Which pressure gives CrWO6 (P4/nmm) a volume per atom of 12.5 Å³, within 0.1 Å³? To find out, we calculate the volume per atom with r2SCAN in VASP at several settings. Only the settings 0, 5, 10 and 15 GPa are open to calculation, and no values in between can be tried.

The search opens with a run at 0 GPa, which gives 14.0 Å³.
So far the value is too high. Physics gives a clear hint here: pressure lowers the volume per atom. Following that hint, we move to 5 GPa and obtain 13.0 Å³.
The last step went the right way but not far enough, so we go on to 15 GPa. This gives 12.2 Å³.
A straight line through the last two runs reaches the target at about 11.2 GPa. The nearest setting available is 10 GPa, which gives 12.5 Å³.
This result lies within the tolerance, which completes the search.